Target: a Fermi velocity of 8.181 ×10⁵ m/s for Mo (bcc), within 0.006 ×10⁵ m/s. Setting to vary: pressure. Each value is calculated with MS2 in GPAW. The setting is limited to a fixed set. It can take 0, 1.5, 3 and 4.5 GPa, and nothing in between.

First run: 3 GPa. Result: 8.258 ×10⁵ m/s. This is too high. One run does not show which way to go. So a second run is made at 0 GPa. It gives 8.179 ×10⁵ m/s.

This meets the target of 8.181 ×10⁵ m/s. The search took two runs. To hit 8.181 ×10⁵ m/s exactly, the setting would be about 0.08 GPa. This is an interpolation between the runs.